Target: a lattice parameter a of 3.79 Å for Ga2SeS (single layer), within 0.01 Å. The setting to vary is the share of Se replaced by Te. All runs use MACE-MPA-0 in MACE 0.3.16. The search is limited to 0, 33.3, 66.7 and 100 %. Runs cannot be made at any other setting.

First run: at 66.7 %, the value is 3.84 Å. The value is too high. With only one run, the right direction is unclear. The second run, at 0 %, gives 3.74 Å. The last two runs define a straight line. It meets the target near 33 %. The run is made at 33.3 %, the nearest setting, and gives 3.79 Å. The result meets the target of 3.79 Å within the tolerance. The search stops after three runs.